Looking through crystals of space group R-3m that contain nitrogen for a suitable density

This part looks for a crystal among 11 crystals of space group R-3m that contain nitrogen whose density is 5.96 g/cm³, with a tolerance of 0.10 g/cm³. Candidates are calculated one after the other with PBE, using GPAW.

The table below lists the known mean atomic mass for each of the candidates.

```
candidate  mean atomic mass (u)
MgGeN2                     31.2
In2SN                      68.9
Zr3Sn3N8                   53.0
Pb2BrN                    127.1
ScInN2                     46.9
Ba2N                       96.2
Pb2NCl                    116.0
Zr3Si3N8                   33.6
Hf5GeN8                    76.9
NaNbN2                     36.0
Zr3Ge3N8                   43.1
```

Among crystals of space group R-3m that contain nitrogen, a higher mean atomic mass has mostly been found together with a higher density in earlier results, so this helped decide which candidate to try next.

The search starts with NaNbN2, which gives 4.95 g/cm³. The result lies below the target, so Zr3Sn3N8 is tried next, as its mean atomic mass is higher (53.0 u). It gives 6.45 g/cm³. The last two results give a straight line. The target lies at a mean atomic mass of about 47.4 u. Of the candidates left, ScInN2 is closest (46.9 u). It gives 6.40 g/cm³. The value is too high. The next choice is therefore Zr3Ge3N8, which has a lower mean atomic mass of 43.1 u, and its result is 5.92 g/cm³. This is within the tolerance of the target, so this crystal is the one that was looked for.